This memo records a search among 11 films that contain niobium for a density of states near the Fermi level of 1.30 states/eV per atom within 0.04 states/eV per atom, calculating one candidate at a time with PBEsol in GPAW.

Known mean nearest-neighbour distances of the candidates, from earlier calculations, are as follows.

```
candidate         crystal structure                     film  mean nearest-neighbour distance (Å)
Ta2NbSi3Ge3(001)                 C2                    6.7 Å                                 2.61
TiNbCu4(110)                   Amm2                    3.8 Å                                 2.44
Ti3Nb2(0001)                      –  12 Å, Nb at the surface                                 2.87
TaNb(010)                      Cmmm                    7.0 Å                                 2.79
NbSi2(0001)                  P6_422                    4.4 Å                                 2.56
NbWO4(010)                     Cmmm                   10.6 Å                                 1.95
NbGaC2(11-20)                 P-3m1                    7.0 Å                                 2.00
NbInC2(001)                       –   9 Å, In at the surface                                 2.23
Nb6C5(110)                     C2/m                   13.5 Å                                 2.10
TiNbRu2(110)                 P4/mmm                    6.5 Å                                 2.62
TaNbB2(010)                    Amm2                    9.8 Å                                 2.08
```

For films that contain niobium, earlier results show that those with a larger mean nearest-neighbour distance mostly have a higher density of states near the Fermi level. The next candidate is chosen on this basis.

1. TiNbCu4(110) is calculated first. Its density of states near the Fermi level is 0.91 states/eV per atom.
2. To raise the value, a crystal with a larger mean nearest-neighbour distance is taken: TaNb(010), at 2.79 Å. Its result is 1.31 states/eV per atom.

This crystal is the one sought. The search is complete.